Question: at which share of Hf replaced by Ti does the mean nearest-neighbour distance of Hf (hcp) come to 2.84 Å, within 0.01 Å? I answer it with PBEsol calculations in VASP. Only 0, 25, 50, 75 and 100 % can be computed, so I stay with those.

First run, at 0 %: 3.09 Å. I started at one end of the available settings and the value was too high. Every remaining setting lies on one side. With 25 % the value is 3.01 Å.

A linear estimate gives about 78 %. I take 75 %, the nearest setting, and get 2.88 Å. The last two points, joined by a straight line, put the target near 90 %. Closest available: 100 %. It gives 2.84 Å. This is close enough to 2.84 Å. The search ends after four runs.